Using VASP 6.6.1 with PBEsol, we looked for the biaxial strain in the (11-20) plane at which ScAlCu2O4 (P-6m2) attains a minimum direct gap of 2.05 eV, accepting results within 0.01 eV. Runs are available at -1.5, 0, +1.5 and +3 % and at no other settings.

Beginning at 0 %, we find 2.12 eV. This is too high. We needed a second point to see which direction helps and chose -1.5 %, which gives 2.13 eV. We had moved the wrong way, so the next run was placed at +3 %, on the other side. The result is 2.00 eV. The linear estimate based on the last two runs is about +1.3 %. Running at +1.5 %, the nearest setting on offer, gives 2.05 eV. The result falls within the tolerance, so this setting is the one we keep.